Out of 11 crystals with the wurtzite structure, the search looks for one with a maximum zone-centre phonon frequency without LO shift of 266.47 cm⁻¹ ± 20.00 cm⁻¹. Each candidate is calculated in turn with MACE-MPA-0+D3(BJ) in MACE.

Listed below is the mean atomic mass of each candidate, which is known beforehand.

| candidate | mean atomic mass (u) |
|---|---|
| LiCl | 21.2 |
| CdTe | 120.0 |
| GaSb | 95.7 |
| AlP | 29.0 |
| ZnTe | 96.5 |
| BN | 12.4 |
| CuI | 95.2 |
| ZnO | 40.7 |
| AgI | 117.4 |
| ZnS | 48.7 |
| AgCl | 71.7 |

The search draws on a tendency seen in earlier results for crystals with the wurtzite structure, where those with a higher mean atomic mass mostly have a lower maximum zone-centre phonon frequency without LO shift.

The first candidate is CdTe, with a maximum zone-centre phonon frequency without LO shift of 141.69 cm⁻¹. Since the result is below target, ZnTe is chosen for its lower mean atomic mass of 96.5 u. It gives 180.09 cm⁻¹. A linear estimate from the last two results places the target near a mean atomic mass of 43.6 u. The closest remaining candidate is ZnO, at 40.7 u, which yields 521.27 cm⁻¹. The straight line through the two most recent results reaches the target at a mean atomic mass of about 82.4 u. AgCl, whose mean atomic mass of 71.7 u is nearest, yields 216.86 cm⁻¹. Too low, so the search moves to a lower mean atomic mass. ZnS, with 48.7 u, gives 331.69 cm⁻¹. After five runs, the search is complete and has not found the wanted crystal. The interval from 48.7 u to 71.7 u is where its mean atomic mass is expected to lie, judging by the results so far and the search rule, yet no remaining candidate falls inside it. The value closest to the aim of 266.47 cm⁻¹ was 216.86 cm⁻¹, obtained for AgCl.